### Identifying, among crystals that contain silicon, a crystal of given bulk modulus

The aim is to identify, among 11 crystals that contain silicon, a crystal whose bulk modulus is 235 GPa within 7 GPa. Candidates are calculated sequentially with PET-MAD-S 1.6, using UPET 0.3.1. Earlier calculations give the following values of volume per atom for the candidates.

```
candidate	structure	volume per atom (Å³)
Si4GeC5	R3m	10.66
Ti3W2MoSi3	I4mm	14.98
ZrHfSi2	Pmc2_1	17.31
Ba2SrCdSiGe4	Cm	26.57
TiSi4C5	I-4m2	10.88
Pt2SiGe	P2_1/m	15.82
SrAu2SiS4	I222	23.66
WSiC2	Pm	11.55
ZrTiTa2Si3Ge	Pm	16.53
TaIrSi2	Pmn2_1	14.28
Hf5SiN8	R-3m	12.31
```

The selection relies on a trend seen in earlier results for crystals that contain silicon: a larger volume per atom mostly accompanies a lower bulk modulus.

1. Starting with Ba2SrCdSiGe4, the calculated bulk modulus is 43 GPa.
2. This is below the target, so a crystal with a smaller volume per atom is taken next: WSiC2, with a volume per atom of 11.55 Å³. It gives 236 GPa.

This meets the target within the tolerance, and the crystal sought is thus identified.